The biaxial strain in the (0001) plane at which the mean nearest-neighbour distance of In2SeS (P-6m2) reaches 2.5847 Å, within 0.0010 Å, is sought by calculations with PBE+D3(BJ) in VASP. Calculations are available for -1.5, -0.75, 0, +0.75 and +1.5 % only.

A first run at 0 % gives 2.5975 Å. The result is too high, and stretching a crystal usually moves its atoms apart. The next setting is therefore −1.5 %, for which 2.5842 Å is obtained. The target of 2.5847 Å is met within the tolerance, and the search is stopped. Interpolation between the runs places exactly 2.5847 Å at about −1.444 %.